Mean nearest-neighbour distance of Mg2ZnCdSe4 (Pm) as a function of strain along [100] under uniaxial stress

For Mg2ZnCdSe4 (Pm), we searched for the strain along [100] under uniaxial stress at which the mean nearest-neighbour distance equals 2.530 Å to within 0.001 Å, using PET-MAD-S 1.6 as implemented in UPET 0.3.1. Runs could be performed only at -2, -1, 0, +1 and +2 %.

Starting at 0 %, we obtain 2.526 Å. Our value is too low. We know that stretching a crystal usually moves its atoms apart, so the next setting to try is +2 %, and it yields 2.535 Å. A straight line through the last two runs reaches the target at about +0.9 %. The nearest available setting is +1 %, which gives 2.530 Å. This value is close enough to the target of 2.530 Å, and no further runs are needed.

All of the runs described in this section are summarized below, in the sequence in which they were performed.

<table>
<tr><th>strain (%)</th><th>mean nearest-neighbour distance (Å)</th></tr>
<tr><td>0</td><td>2.526</td></tr>
<tr><td>2</td><td>2.535</td></tr>
<tr><td>1</td><td>2.530</td></tr>
</table>